**Target uniaxial stress of SnO2 (rutile): determination of the strain along [001] under uniaxial stress**

Calculations with PBEsol in the unnamed code determine the strain along [001] under uniaxial stress at which the uniaxial stress of SnO2 (rutile) comes to 8.260 GPa, within 0.900 GPa. The accessible settings are limited to -3, -1.5, +1.5 and +3 %.

The search begins at −1.5 %, giving −4.663 GPa. The value so far is too low. Since more stretching needs more tensile stress, the next setting is +3 %, which gives 8.206 GPa. This meets the target within the tolerance, and no further runs are needed.